**Using biaxial strain in the (010) plane to steer TaNb2W3C5 (Cm) toward a chosen in-plane stress**

At which biaxial strain in the (010) plane does the in-plane stress of TaNb2W3C5 (Cm) reach -5.657 GPa, within 1.000 GPa? We answer this with PBEsol calculations in GPAW. We can only run the calculations at -2, -1, +1 and +2 %.

The first run, at +1 %, gives 5.483 GPa. The value so far is too high. Since more stretching needs more tensile stress, we move to -2 %, which gives -12.572 GPa. The linear estimate from the last two runs puts the target near -0.9 %. We run at -1 %, the closest setting available, and get -6.008 GPa. That is within the tolerance, and the search ends after three runs.